Target: a formation energy of -1.05 eV/atom, within 0.05 eV/atom. Candidates: 14 crystals of space group P-62m. Method: rev-vdW-DF2 in VASP 6.6.1, one candidate per run. Each candidate's mean atomic mass is known in advance and listed below.

```
candidate,mean atomic mass (u)
InB5N6,21.08
B6AsN5,17.48
B6P5N,19.48
NbW2Mo3Se6S6,78.59
AlBN2,16.45
Mo6As5P,81.77
AlB5N6,13.76
BSbN2,40.15
InBN2,38.41
Al5BN6,19.15
B6PN5,13.82
Nb2WMo3Se6S6,73.54
GaInN2,53.14
ScBN2,20.95
```

For crystals of space group P-62m, earlier results show mean atomic mass and formation energy mostly rising together. A higher mean atomic mass therefore points to a higher formation energy. First calculated is BSbN2: 0.34 eV/atom. Since the result lies above the target, AlB5N6 comes next, with a lower mean atomic mass of 13.76 u. Its value is -1.17 eV/atom. By a linear estimate from the last two results, the target lies near a mean atomic mass of 15.86 u. The closest candidate left is AlBN2 (16.45 u), which yields -1.03 eV/atom. This crystal is the one sought, and the search ends.